### Going through crystals of space group P3m1 to match a maximum zone-centre phonon frequency without LO shift

Which of 12 crystals of space group P3m1 has a maximum zone-centre phonon frequency without LO shift of 509.18 cm⁻¹, within 20.00 cm⁻¹? To find out, we run PET-OMat-S calculations in UPET, one candidate per run.

Here is the mean atomic mass of each candidate, which is already known:

| candidate | mean atomic mass (u) |
|---|---|
| Cd4Pb2Se3S3 | 100 |
| Si3Ge5Sn3C | 68 |
| Mg6TeS5 | 36 |
| HfV2WN4 | 65 |
| WSiN2 | 60 |
| Ti2WSiC4 | 44 |
| In6SbAs4P | 95 |
| Zr4Ta2CN5 | 67 |
| Zn5HgTe4Se2 | 100 |
| Al3CuAg | 50 |
| ZrTiTa2Co8 | 81 |
| Mg2Cu4Te3S3 | 65 |

Here is what guides the choice: among crystals of space group P3m1, a higher mean atomic mass mostly goes with a lower maximum zone-centre phonon frequency without LO shift, going by earlier results.

The first candidate is WSiN2, and it gives 1052.67 cm⁻¹. The result exceeds the target, and the search turns to a higher mean atomic mass. The choice is Cd4Pb2Se3S3, at 100 u, which yields 263.66 cm⁻¹. The result lies below the target. The next candidate therefore has a lower mean atomic mass, namely ZrTiTa2Co8 at 81 u, and gives 344.77 cm⁻¹. Below the target. Next is Zr4Ta2CN5, whose mean atomic mass is lower at 67 u, giving 560.98 cm⁻¹. A straight line through the last two results puts the target at a mean atomic mass of about 70 u. Of the candidates left, Si3Ge5Sn3C is nearest, at 68 u, and gives 519.90 cm⁻¹. That matches 509.18 cm⁻¹, so the search ends here after five runs.